# Finding a crystal with a given maximum zone-centre phonon frequency without LO shift among crystals that contain oxygen

The aim was to find, among 10 crystals that contain oxygen, one whose maximum zone-centre phonon frequency without LO shift is 568.1 cm⁻¹ to within 10.0 cm⁻¹, calculating candidates one after another with MACE-MPA-0 in MACE. Earlier calculations give the mean nearest-neighbour distance of each candidate, listed below.

| candidate | mean nearest-neighbour distance (Å) |
|---|---|
| In2Cd3SiO8 (Cm) | 2.017 |
| Sc4O (Pm-3m) | 2.472 |
| MgZn2HgO4 (P3m1) | 2.032 |
| Ni3SO6 (R3) | 1.805 |
| Zr2HfSiO8 (Cmm2) | 1.943 |
| AlInCu2O5 (P6_3/mmc) | 1.968 |
| TiNbO4 (Pca2_1) | 1.963 |
| TiZnO3 (Pna2_1) | 1.906 |
| MgZn5O6 (P31m) | 1.997 |
| ScTiO3 (R-3c) | 2.025 |

For crystals that contain oxygen, earlier results show a lower maximum zone-centre phonon frequency without LO shift mostly where the mean nearest-neighbour distance is larger, so this trend guides the search.

A first calculation for MgZn2HgO4 yields a maximum zone-centre phonon frequency without LO shift of 543.9 cm⁻¹.

This is too low, so we turned to a crystal with a smaller mean nearest-neighbour distance: MgZn5O6, whose mean nearest-neighbour distance is 1.997 Å, gives 506.1 cm⁻¹.

Against the rule of thumb, MgZn5O6 took the value further from the target, which shows that the mean nearest-neighbour distance alone does not decide the outcome. The search went on. Since the result is too low, we chose Zr2HfSiO8, whose mean nearest-neighbour distance is smaller at 1.943 Å, and obtained 775.9 cm⁻¹.

A straight line through the last two results puts the target at a mean nearest-neighbour distance of about 1.985 Å. Of the remaining candidates, AlInCu2O5 (1.968 Å) comes nearest, and it gives 527.0 cm⁻¹.

As this falls short of the target, we moved to TiNbO4, a crystal with a smaller mean nearest-neighbour distance (1.963 Å), which gives 564.4 cm⁻¹.

The target, 568.1 cm⁻¹, is thus matched within the tolerance, and the search ends with this crystal after five runs.